# A survey of crystals of space group C2 for a chosen density

Which of 14 crystals of space group C2 has a density of 3.946 g/cm³, within 0.200 g/cm³? To find out, the density is calculated for one candidate at a time with MACE-MPA-0 in MACE 0.3.16.

Below, the candidates are listed together with their mean atomic mass, which is already known.

| candidate | mean atomic mass (u) |
|---|---|
| MgZn4CdSe6 | 72.7 |
| BaLaBiH8 | 44.8 |
| Y2Sc4AlGa3In2N12 | 41.3 |
| SrCdAg4O4 | 69.6 |
| Mo3SiGe5 | 75.5 |
| LiFeAs2O7 | 29.5 |
| LaY3Ta2Nb2O16 | 50.4 |
| Si3Se2O4 | 34.0 |
| La2TaNbO8 | 56.6 |
| AuPdSn4Bi4 | 161.4 |
| TiNbSi2Ge2 | 57.0 |
| MgBe3Ge4P8 | 36.9 |
| HfSiGeSnO8 | 43.8 |
| HfTiGa2As2 | 85.9 |

For crystals of space group C2, earlier results suggest that the mean atomic mass and the density tend to rise together: a higher mean atomic mass mostly comes with a higher density. This guides the choice of candidates. The first candidate is AuPdSn4Bi4, and its density comes out as 9.562 g/cm³. That result is too high, so a crystal with a lower mean atomic mass comes next: SrCdAg4O4, whose mean atomic mass is 69.6 u. It gives 6.021 g/cm³. Since the value lies above the target, we turn to a crystal with a lower mean atomic mass, namely Si3Se2O4 with 34.0 u, and obtain 3.110 g/cm³. A straight line through the last two results puts the target at a mean atomic mass of about 44.2 u. Of the candidates left, HfSiGeSnO8 comes nearest, at 43.8 u, and it gives 3.766 g/cm³. This is within the tolerance around the target of 3.946 g/cm³, so the crystal sought has been found.